**Finding the biaxial strain in its plane that gives GeSn2Se6 (single layer) a target mean nearest-neighbour distance**

We search for the biaxial strain in its plane at which the mean nearest-neighbour distance of GeSn2Se6 (single layer) reaches 2.6073 Å within 0.0010 Å, computing each run with PBEsol+D3(BJ) in VASP. We restrict the calculations to the settings -1, -0.5, 0, +0.5 and +1 %, since the setup admits no others.

The first run, at 0 %, gives 2.6163 Å. So far the value is too high. We know that stretching a crystal usually moves its atoms apart. The next run therefore uses -1 % and returns 2.6068 Å.

That meets the tolerance, so no further run is needed. Between the runs, linear interpolation puts the exact value of 2.6073 Å near -0.947 %.